### Which of the crystals that contain beryllium has the wanted minimum direct gap

Among 10 crystals that contain beryllium, one with a minimum direct gap of 0.619 eV, within 0.100 eV, is wanted. Calculations with PBE in VASP 6.6.1 treat one candidate at a time.

The following table gives the formation energy of the candidates. The values come from earlier calculations.

\begin{tabular}{lr}
\hline
candidate & formation energy (eV/atom) \\
\hline
BeS (zinc blende) & -1.0598 \\
BeCd3Se2S2 (P3m1) & -0.5930 \\
Mg2BeO3 (Imm2) & -2.5849 \\
Zn2BeHgS4 (P3m1) & -0.6058 \\
Be2Cd2TeSe3 (Pmm2) & -0.5450 \\
CaBe3O4 (P-62c) & -2.7504 \\
LaBeSbO (P4/nmm) & -1.6784 \\
Be2CdHgTe4 (P3m1) & -0.2325 \\
ZnBe3Se4 (P-43m) & -0.7453 \\
MgBeTe4 (P2\_1/c) & -0.2671 \\
\hline
\end{tabular}

Among crystals that contain beryllium, a higher formation energy has in earlier results mostly gone together with a smaller minimum direct gap. The search draws on this tendency.

1. For Zn2BeHgS4, the first candidate, the calculation yields 1.051 eV.
2. The result exceeds the target. We therefore turn to MgBeTe4, whose formation energy of -0.2671 eV/atom is higher. Its value is 0.575 eV.

The tolerance is satisfied. The search ends with this crystal.